**Finding the pressure that gives LaScO3 (P3m1) the wanted volume per atom**

This search concerns LaScO3 (P3m1). We want the pressure at which its volume per atom is 13.02 Å³, within 0.07 Å³. All runs use PBEsol in GPAW 26.7.0. Only the settings 0, 4, 8 and 16 GPa can be used for the runs.

First we calculate at 0 GPa. This gives 13.56 Å³. So far the result is too high. We use a known fact here: pressure lowers the volume per atom. This points to 4 GPa, which gives 13.16 Å³.

We keep going in the same direction. At 16 GPa we get 12.27 Å³. The target lies between the results at 4 GPa and 16 GPa. So we try 8 GPa, which lies between them. The result is 12.82 Å³. Settings 4 GPa and 8 GPa sit next to each other. The target 13.02 Å³ falls between their results. Neither is close enough. The nearer one is 4 GPa, with 13.16 Å³. Drawing a line between them, we reach the target at about 5.6 GPa.